Using VASP with PBE, we search for the biaxial strain in the (001) plane that brings the maximum atomic spin moment of CoNiPdRu (Pmmm) to 1.734 μB within 0.007 μB. The accessible settings are restricted to -3, -1.5, 0, +1.5 and +3 %.

We begin at 0 % and obtain 1.828 μB. The result lies above the target. To find the direction, we calculate at +1.5 % and obtain 1.860 μB. The last two results, joined by a straight line, meet the target near -4.4 %. At -3 %, the closest available setting, the value is 1.733 μB. This is within tolerance of the target, and no further runs are needed.